Of 8 crystals of space group R3, which reaches a formation energy of -0.32 eV/atom (tolerance 0.07 eV/atom)? Each candidate is calculated in turn with PBE in the unnamed plane-wave code. Candidates and their mean nearest-neighbour distance from prior calculations:

| candidate | mean nearest-neighbour distance (Å) |
|---|---|
| Sc3GaIn2N6 | 2.0638 |
| Li2TaAsO6 | 1.8959 |
| Fe2RuSbO6 | 1.9966 |
| Mn4SiGe3 | 2.3931 |
| Ti2CoNiO6 | 1.9157 |
| Co4Si3Ge | 2.3314 |
| Li2TaNbS6 | 2.3729 |
| FeRuBi2O6 | 2.0853 |

For crystals of space group R3, mean nearest-neighbour distance and formation energy have mostly risen together in earlier results: a larger mean nearest-neighbour distance, a higher formation energy. Candidates are picked accordingly.

Starting with Li2TaAsO6, the formation energy comes out as -2.07 eV/atom.

Since the value is below the target, Mn4SiGe3 follows, with its larger mean nearest-neighbour distance of 2.3931 Å. It gives -0.19 eV/atom.

From a linear estimate the target lies at a mean nearest-neighbour distance of about 2.3587 Å. Li2TaNbS6, with 2.3729 Å, comes nearest of those left and gives -0.96 eV/atom.

No crystal found. The results and the search rule place the mean nearest-neighbour distance of the wanted crystal between 2.3729 Å and 2.3931 Å. None of the remaining untried candidates lies in that interval. Nearest value: -0.19 eV/atom, for Mn4SiGe3.